# Tuning the mean nearest-neighbour distance of WMoC (P3m1) through the strain along [1-100] under uniaxial stress

The aim is to find the strain along [1-100] under uniaxial stress at which the mean nearest-neighbour distance of WMoC (P3m1) reaches 2.080 Å within 0.001 Å. Each run uses PBEsol in Quantum ESPRESSO. Only the settings -4.5, -3, -1.5 and 0 % are available for calculation.

A first calculation at 0 % gives 2.104 Å. The search has so far given a value that is too high. We used the fact that stretching a crystal usually moves its atoms apart to choose the next setting. That setting is -1.5 %. The result is 2.093 Å. A linear estimate from the last two runs places the target near -3.3 %. The run at -3 %, the nearest available setting, gives 2.085 Å. From a straight line through the last two results, the target lies at about -3.9 %. The next run is at -4.5 % and gives 2.081 Å. This result matches the target of 2.080 Å within the tolerance. The search ends here, after four runs.